Calculations with PET-OMat-S in UPET were used to find the biaxial strain in the (001) plane at which CoNi4Si10 (I4/mmm) has a mean nearest-neighbour distance of 2.3175 Å, within 0.0010 Å. Runs can be performed at -2, -1, 0, +1 and +2 %, and at no other setting.

A first calculation at 0 % yielded 2.3277 Å. So far the result is too high. It is known that stretching a crystal usually moves its atoms apart. The search therefore moves to -1 %. There the value is 2.3226 Å. A straight line through the last two runs reaches the target at about -2.0 %. The nearest available setting is -2 %, which gave 2.3180 Å. The target of 2.3175 Å was met at -2 %, with 2.3180 Å, after three runs.